Candidate by candidate, PBEsol calculations in VASP 6.6.1 test 9 crystals of space group I-42m that contain germanium for a minimum optical phonon frequency within 2.0 cm⁻¹ of 121.8 cm⁻¹.

Earlier calculations already give the bulk modulus of each candidate, listed below.

| candidate | bulk modulus (GPa) |
|---|---|
| BeAg2GeS4 | 74.2 |
| ZnCu2GeTe4 | 55.6 |
| Si7Ge | 90.8 |
| ZnCu2GeSe4 | 69.6 |
| In4GeBi2Te | 38.3 |
| ZnCu2GeS4 | 85.8 |
| In4GeP2Te | 52.6 |
| CaAg2GeO4 | 94.9 |
| Cu2HgGeTe4 | 53.7 |

In earlier results for crystals of space group I-42m that contain germanium, candidates whose bulk modulus is higher mostly have a minimum optical phonon frequency that is higher. This guides which one the search tries.

The first candidate is In4GeP2Te, and its minimum optical phonon frequency comes out at 48.5 cm⁻¹. That is too low, so we pick a crystal with a higher bulk modulus: Si7Ge, with 90.8 GPa. It gives 121.2 cm⁻¹. With that, the search finds its crystal and ends.